Tuning the pressure of CdGeAs2 (chalcopyrite) by biaxial strain in the plane normal to [001]

This search concerns CdGeAs2 (chalcopyrite): which biaxial strain in the plane normal to [001] gives a pressure of 1.0 GPa, within 0.1 GPa? Each run is a PBE calculation in the unnamed code. Only the settings -2.91, -1.99, -0.49 and +1.58 % are available, so the search is limited to these values.

Run one is at -0.49 %. It gives 0.2 GPa.

Because stretching a crystal lowers the pressure in it and the current value is too low, the next setting to try is -1.99 %. This yields 1.0 GPa. The value lies within the tolerance of the target, so no further runs are needed.